### Search of crystals that contain potassium by lattice thermal conductivity at 300 K

We look for a crystal with a lattice thermal conductivity at 300 K of 2.2 W/(m K), allowing 0.2 W/(m K). There are 13 candidates, all crystals that contain potassium. The calculations use PBEsol in Quantum ESPRESSO, one candidate at a time. Each candidate has a known transverse speed of sound from earlier calculations. See the table.

<table>
<tr><th>candidate</th><th>structure</th><th>transverse speed of sound (km/s)</th></tr>
<tr><td>KLiTe</td><td>P4/nmm</td><td>1.952</td></tr>
<tr><td>KLaO2</td><td>R-3m</td><td>2.826</td></tr>
<tr><td>K2S</td><td>antifluorite</td><td>2.326</td></tr>
<tr><td>KTaO3</td><td>cubic perovskite</td><td>4.285</td></tr>
<tr><td>K2MgF4</td><td>I4/mmm</td><td>3.090</td></tr>
<tr><td>K2O</td><td>antifluorite</td><td>2.421</td></tr>
<tr><td>K2Se</td><td>antifluorite</td><td>1.921</td></tr>
<tr><td>K3TeF</td><td>Pm-3m</td><td>2.218</td></tr>
<tr><td>KYO2</td><td>R-3m</td><td>3.585</td></tr>
<tr><td>KMgF3</td><td>cubic perovskite</td><td>3.864</td></tr>
<tr><td>KTlO2</td><td>R-3m</td><td>2.139</td></tr>
<tr><td>KMgAs</td><td>P4/nmm</td><td>2.554</td></tr>
<tr><td>KNbO3</td><td>R3m</td><td>3.151</td></tr>
</table>

We choose by transverse speed of sound. For crystals that contain potassium, a higher transverse speed of sound has mostly gone with a higher lattice thermal conductivity at 300 K.

We begin with KLaO2 and get 4.8 W/(m K). Above the target. The next candidate, K2S, has a lower transverse speed of sound of 2.326 km/s. It gives 3.9 W/(m K). That is too high. So a crystal with a lower transverse speed of sound is next: KLiTe, with 1.952 km/s. It gives 2.3 W/(m K). This crystal fits. The search stops here.